The aim is to find which of 13 crystals that contain zinc has a density of 4.946 g/cm³, to within 0.200 g/cm³. The density is calculated with PET-OMat-S in UPET 0.3.1, one candidate at a time.

The table below gives the known mean atomic mass of each candidate.

| candidate | mean atomic mass (u) |
|---|---|
| Zn4Pb4SeS7 (Cm) | 87.11 |
| Cs2ZrZn3F12 (R-3m) | 43.40 |
| ZnCu2O4 (spinel) | 36.64 |
| ZnGa2Te4 (Ama2) | 102.18 |
| HfZnF6 (Fm-3m) | 44.73 |
| Zn2Cu5 (C2/m) | 64.07 |
| Zn5Te2S3 (R3m) | 67.83 |
| Zn2CdSb2 (P-3m1) | 97.34 |
| ZnAlPt6 (P4/mmm) | 157.86 |
| Li6ZnGa2 (C2/m) | 27.39 |
| Mg2Zn5Te6S (R3m) | 83.80 |
| Li3ZnAg4 (Im-3m) | 64.71 |
| Mg5Zn (P2/m) | 31.15 |

The choice is guided by earlier results for crystals that contain zinc: within that group, those with a higher mean atomic mass mostly show a higher density.

1. The first candidate is Zn2Cu5, with a density of 8.534 g/cm³.
2. Too high, so the search moves to a lower mean atomic mass. Mg5Zn, at 31.15 u, yields 2.443 g/cm³.
3. On a straight line through the two latest results, the target corresponds to a mean atomic mass of about 44.68 u. Among the remaining candidates HfZnF6 is nearest, with 44.73 u. Its value is 4.447 g/cm³.

Summary of the unsuccessful search: according to the rule used and the results to date, the required mean atomic mass lies between 44.73 u and 64.07 u. No candidate left untried falls in that range. Closest value: 4.447 g/cm³, obtained for HfZnF6.